Calculations with PBEsol in GPAW were used to find the pressure at which the minimum direct gap of AlGaIn2S6 (P-6m2) came to 0.389 eV, to within 0.007 eV. Runs were available for 0, 0.5, 1 and 2 GPa, and only for these.

A first run was made at 1 GPa. It gave 0.420 eV. The first value exceeded the target, and a second run at 2 GPa was needed to find the direction. It gave 0.487 eV. A straight line through the last two runs reached the target at about 0.54 GPa. The nearest available setting was 0.5 GPa, which gave 0.386 eV. Since this met the target within the tolerance, the search was complete after three runs.